Here, LDA calculations in VASP locate the pressure that gives MgO (P6_3/mmc) a volume per atom of 10.4 Å³ to within 0.1 Å³. Only the settings 0, 4, 8, 12 and 16 GPa are available for this search.

The first run, at 0 GPa, gives 10.7 Å³. The current value is too high. It is known that pressure lowers the volume per atom. This points the search to 8 GPa, and the run there gives 10.2 Å³. A linear estimate from the last two runs puts the target near 4.8 GPa. The run at 4 GPa, the closest setting available, gives 10.4 Å³. With this result inside the tolerance, the search concludes after three runs.